This entry records the search for the strain along [110] under uniaxial stress at which the maximum zone-centre phonon frequency without LO shift of SiO2 (rutile) reaches 902.3 cm⁻¹, within 2.0 cm⁻¹. Each run is a PBEsol calculation performed in VASP. Calculations are available only at the following settings: 0, +1.5, +3 and +4.5 %.

A first calculation at 0 % returns 925.8 cm⁻¹.

At the extreme setting used first, the value was too high. This leaves only the settings on one side to be tried. The run at +1.5 % gives 911.6 cm⁻¹.

From the last two runs, a linear estimate puts the target at about +2.5 %. Of the settings available, +3 % lies closest, and there the result is 901.4 cm⁻¹.

This value meets the target of 902.3 cm⁻¹ within the tolerance, which concludes the search.